Adjusting biaxial strain in the (001) plane to reach a target density for K2Te (antifluorite)

We sought the biaxial strain in the (001) plane at which the density of K2Te (antifluorite) reaches 2.710 g/cm³, within 0.006 g/cm³, using LDA calculations in SIESTA. Runs are available at -2, -1, 0, +1 and +2 % and at no other settings.

Starting at 0 %, we obtain 2.741 g/cm³.

Because stretching a crystal usually lowers its density, a result that is too high points towards +2 %. The calculation at that setting gives 2.679 g/cm³.

The last two values, joined by a straight line, point to about +1.0 %. Since +1 % is the closest available setting, it was used next and gives 2.710 g/cm³.

This meets the target within the tolerance, and the search is therefore complete.

The table below lists all the calculations described above in the order in which they were carried out.

| strain (%) | density (g/cm³) |
|---|---|
| 0 | 2.741 |
| 2 | 2.679 |
| 1 | 2.710 |